### Crystals of four elements: screening for a given density

Among 11 crystals of four elements, I wanted one with a density of 9.0 g/cm³, to within 0.2 g/cm³. The density was calculated with SevenNet-l3i5 in SevenNet for one candidate at a time.

The table below lists the mean atomic mass of each candidate, which was already known.

| candidate | mean atomic mass (u) |
|---|---|
| TiTaAlC (P-3m1) | 67 |
| HfNbCN (P3m1) | 74 |
| CaLiAlAg (F-43m) | 45 |
| Ca2ZrFeO6 (Fm-3m) | 32 |
| GaHgSbS (R3m) | 106 |
| Co2Ni2WSi7 (R3m) | 51 |
| Sc2AlInO6 (R3) | 33 |
| RuSnPb2O6 (P4/mmm) | 73 |
| Ta2NbPS10 (Pmm2) | 58 |
| In4TeSeO4 (Cmmm) | 73 |
| Rb3KHg2O4 (Amm2) | 76 |

Among crystals of four elements, a higher mean atomic mass has mostly gone with a higher density in earlier results, so I let that guide which candidate to try.

1. I started with HfNbCN, which gives 10.5 g/cm³.
2. Too high. I moved to Ta2NbPS10, whose mean atomic mass is lower at 58 u, and got 4.2 g/cm³.
3. To bring the value up I chose RuSnPb2O6, with a higher mean atomic mass (73 u). It gives 9.1 g/cm³.

This crystal fits the target within the tolerance, and I stopped the search after three runs.